MACE-MPA-0 calculations in MACE are used to find the biaxial strain in the (001) plane at which Ti3Nb2C2N3 (Imm2) has a mean nearest-neighbour distance of 2.118 Å, to within 0.002 Å. Calculations can be done at -2.25, -1.5, -0.75 and 0 % only.

The first run, at 0 %, gives 2.140 Å. The last result is too high, and stretching a crystal usually moves its atoms apart. The next run therefore uses -0.75 % and gives 2.130 Å. Drawing a straight line through the last two results gives about -1.65 %. -1.5 % is the nearest setting and yields 2.119 Å. That is near enough to 2.118 Å, so the search ends after three runs.